**Pressure as a handle on the band gap of Na3BiSe3 (P2_13)**

Using PBE in VASP, we vary the pressure for Na3BiSe3 (P2_13) until its band gap comes to 1.823 eV, within 0.005 eV. Only the settings 0, 0.5, 1 and 2 GPa are available for runs.

Starting at 1 GPa, we get 1.798 eV. The result lies too low. A single run shows no direction, so we add one at 2 GPa, giving 1.746 eV.

A straight line through the last two runs reaches the target at about 0.52 GPa. The nearest available setting is 0.5 GPa, which gives 1.824 eV. That is close enough to the target of 1.823 eV, and the search stops.